Runs with PBE in VASP 6.6.1 are used to determine the pressure at which InAsO4 (Cmmm) has a lattice parameter a of 6.4641 Å, within 0.0050 Å. Calculations are available only at 0, 2.5, 5 and 10 GPa.

At 10 GPa, the first calculation gives 6.4175 Å.

At this stage the result is too low. It is known that pressure usually shortens the lattice parameters, so the search moved to 2.5 GPa, which gave 6.4870 Å.

A straight line through the last two runs reaches the target at about 5.0 GPa. The nearest available setting is 5 GPa, which gives 6.4634 Å.

That is close enough to the target of 6.4641 Å, and the search stops after three runs.